Among 13 crystals that contain indium, we look for one with a minimum direct gap of 1.351 eV, to within 0.050 eV. Each candidate is calculated in turn with HSE06@PBE, using GPAW 26.7.0. Before these calculations, the structures had been relaxed with a different method, r2SCAN+D3(BJ). Each candidate's mean atomic mass is known in advance. Here they are.

```
candidate,structure,mean atomic mass (u)
Ga4In2Se3S3,Cm,70.14
In2SeS,P6_3mc,85.17
GaInSeS,R3m,73.89
GaInSe2,Cm,85.62
Ga2In4TeSe5,Cm,93.43
GaIn3Te4,Pm,115.57
In4Se3S,C2/m,91.03
GaIn3S4,Pm,67.80
In2SeS,Cm,85.17
GaIn3Se4,Pm,91.26
Ga3In5Se5S3,Pm,79.64
InB3AsN3,Pmm2,33.02
InTe,R3m,121.21
```

Earlier results for crystals that contain indium show that those with a higher mean atomic mass mostly have a smaller minimum direct gap, and this guides the choice.

The first candidate is InB3AsN3, and its minimum direct gap comes out as 1.650 eV.

We are above the target, so we move to a higher mean atomic mass and take GaIn3S4 (67.80 u). The result is 1.666 eV.

GaIn3S4 did not behave as the rule of thumb predicts, since its result moved away from the target. So the mean atomic mass is not everything, and we continue. Since the value is too high, we pick a candidate with a higher mean atomic mass. That is In2SeS (P6_3mc), at 85.17 u, which yields 1.305 eV.

This crystal satisfies the requirement, and we can stop after three runs.